The question is which strain along [100] under uniaxial stress brings the mean nearest-neighbour distance of Al3Cu (C2/m) to 2.649 Å within 0.001 Å. It is answered by runs with r2SCAN in the unnamed code. The available settings are limited to -1.2, 0, +1.2 and +2.4 %.

The search starts at +1.2 %. The result is 2.668 Å.

So far the value is too high. It is known that stretching a crystal usually moves its atoms apart. This points to 0 % as the next setting. The result is 2.661 Å.

A linear estimate from the last two runs puts the target at about -2.1 %. The closest setting on offer is -1.2 %. It gives 2.649 Å.

This is within the tolerance of the target. The search ends with three runs in total.

Each run above appears in the table below. The rows follow the order of the runs.

```
strain (%),mean nearest-neighbour distance (Å)
1.2,2.668
0,2.661
-1.2,2.649
```